## Selection of a crystal with a required maximum zone-centre phonon frequency without LO shift from crystals that contain germanium

The aim is to identify, among 16 crystals that contain germanium, one whose maximum zone-centre phonon frequency without LO shift equals 486.1 cm⁻¹ within 30.0 cm⁻¹. Each candidate is calculated separately in VASP using PBEsol.

The mean nearest-neighbour distance of each candidate is known from earlier calculations and is listed below.

```
candidate	mean nearest-neighbour distance (Å)
GeSiC2 (P6_3mc)	1.905
Si2Ge (I-4m2)	2.382
SiGeO4 (I-4m2)	1.797
NbGe2Sn (P-4m2)	2.558
Ti4PdPt3Ge4 (P-43m)	2.553
Ge3C5 (P-43m)	1.767
GeO2 (Fd-3m)	1.719
ZnGeN2 (P2_1/c)	1.890
Ge2SeS (Pmm2)	2.585
GeSb2O6 (P-31m)	2.048
Ti2SiGe (P-6m2)	2.567
Si3Ge (P3m1)	2.367
MnNiRuGe (F-43m)	2.537
GeSnO4 (Pmmm)	1.953
Si3GeO8 (P2/m)	1.792
Ru2SiGe (P4/mmm)	2.546
```

Earlier results for crystals that contain germanium show that those with a larger mean nearest-neighbour distance mostly have a lower maximum zone-centre phonon frequency without LO shift. This trend guides the choice of the next candidate.

For the first candidate, SiGeO4, the calculation yields 863.1 cm⁻¹.

That is too high, so the next candidate has a larger mean nearest-neighbour distance: Si2Ge, at 2.382 Å. It gives 478.1 cm⁻¹.

The deviation from the target is within the tolerance, which identifies this crystal as the one sought.